To find which of 10 crystals that contain titanium had a formation energy of −0.92 eV/atom (tolerance 0.10 eV/atom), I calculated the formation energy candidate by candidate using VASP with PBEsol.

Earlier calculations had given the mean nearest-neighbour distance for every candidate, listed below.

| candidate | mean nearest-neighbour distance (Å) |
|---|---|
| TiVSi2Ge2 (F222) | 2.53 |
| Ti2Al5Ag (P2) | 2.75 |
| YTiO3 (cubic perovskite) | 2.08 |
| TiWCN (P4/mmm) | 2.13 |
| Ca2TiSnO6 (P4/mmm) | 2.10 |
| TiTa2C3 (Cmcm) | 2.18 |
| TiNbW2Si4 (Pmm2) | 2.59 |
| TiGe2O6 (I4/mmm) | 2.07 |
| TiWO4 (Cmmm) | 1.97 |
| HfTi2Nb3C5N (Cm) | 2.16 |

For crystals that contain titanium, a larger mean nearest-neighbour distance had mostly gone with a higher formation energy in earlier results. I chose candidates with that in mind.

1. The first candidate was Ca2TiSnO6, and its formation energy came out as −2.69 eV/atom.
2. Since the value was too low, I went for TiVSi2Ge2, with a larger mean nearest-neighbour distance of 2.53 Å. It came out at −0.47 eV/atom.
3. Since the value was too high, I went for TiTa2C3, with a smaller mean nearest-neighbour distance of 2.18 Å. It came out at −0.80 eV/atom.
4. That was too high, so I took a crystal with a smaller mean nearest-neighbour distance next: HfTi2Nb3C5N, with a mean nearest-neighbour distance of 2.16 Å. It gave −0.97 eV/atom.

That was within the tolerance of the target, so this crystal was the one I was looking for.